## Formation energy across crystals that contain molybdenum: search for a target value

The task was to identify, among 9 crystals that contain molybdenum, a crystal with a formation energy of -0.4510 eV/atom ± 0.0800 eV/atom. I calculated candidates one by one using LDA in GPAW.

Below, each candidate is shown with its mean atomic mass, known in advance.

```
candidate              mean atomic mass (u)
TaMoP2Cl2 (P-6m2)                        68
TiMoSe2S2 (P3m1)                         61
Sr4Cr2WMoO12 (I4/mmm)                    46
MoP (NiAs type)                          63
WMoO6 (P6/mmm)                           47
MoPBr (P6_3mc)                           69
MoTeS (R3m)                              85
TaNbMoP3 (P-6)                           77
TaWMoAs2P (Cm)                          107
```

To choose among the candidates, I rely on earlier results for crystals that contain molybdenum, which show that those with a higher mean atomic mass mostly have a higher formation energy. I started with TaMoP2Cl2 and obtained -0.5968 eV/atom. Since the value falls short of the target, I took MoPBr, whose mean atomic mass is higher at 69 u. The result was -0.4376 eV/atom. This is the crystal the search was meant to find, and no further candidates need checking.